Which of these 11 crystals that contain tin has a Young's modulus of 198.1 GPa, within 6.0 GPa? We calculate the Young's modulus for one candidate at a time, using MACE-MPA-0 in MACE. The table below lists the volume per atom for each candidate, taken from earlier calculations.

| candidate | volume per atom (Å³) |
|---|---|
| Pd5Sn (R32) | 16.21 |
| BaSn2PbO6 (P4/mmm) | 14.33 |
| CdSnAsP (R3m) | 27.94 |
| MgSnPb4Te6 (P-3m1) | 33.50 |
| CuAg2Sn3 (P6_3/mmc) | 22.49 |
| Si2GeSnC (Cm) | 18.43 |
| CuPdSn2 (P3m1) | 20.09 |
| Ge7Sn5 (C2) | 25.75 |
| AgAuPdSn (Pmn2_1) | 18.35 |
| Mg4HfSnO8 (P2/m) | 11.62 |
| Zr4Zn3SnO12 (Im-3) | 12.56 |

We can use a trend seen in earlier results for crystals that contain tin. Those with a larger volume per atom mostly have a lower Young's modulus, which tells us where to look.

1. For CuPdSn2, the first one we try, the Young's modulus is 63.0 GPa.
2. To bring the value up, we go to a crystal with a smaller volume per atom: Mg4HfSnO8, at 11.62 Å³. This gives 200.4 GPa.

This crystal matches the target of 198.1 GPa, so we are done after two runs.